### A worked example: biaxial strain in the (111) plane and the mean nearest-neighbour distance of NaMnH3 (cubic perovskite)

The task is to find the biaxial strain in the (111) plane at which NaMnH3 (cubic perovskite) has a mean nearest-neighbour distance of 1.9905 Å. A result within 0.0010 Å counts. We use PBEsol in VASP 6.6.1. The answer must come from the settings we can actually run. Those are -1.5, -0.75, 0, +0.75 and +1.5 %, and only those.

The first run is at 0 %. It gives 1.9994 Å.

So far the value is too high. Since stretching a crystal usually moves its atoms apart, the search moves to -0.75 %. That run gives 1.9902 Å. This is close enough to the target of 1.9905 Å. We stop here.